Finding the pressure at which the longitudinal speed of sound of BaO (rock salt) is 4.86 km/s, within 0.02 km/s, took several PET-OMAD-S calculations in UPET, which I describe below. Runs are possible only at 0, 1.5, 3 and 6 GPa, so that is the set of settings to choose from.

The first setting was 3 GPa, with a result of 4.64 km/s.

This was below the target, but with only one run I could not tell which direction to take, so I tried 6 GPa next and got 4.85 km/s.

Since this lies within the tolerance, the search was complete after two runs.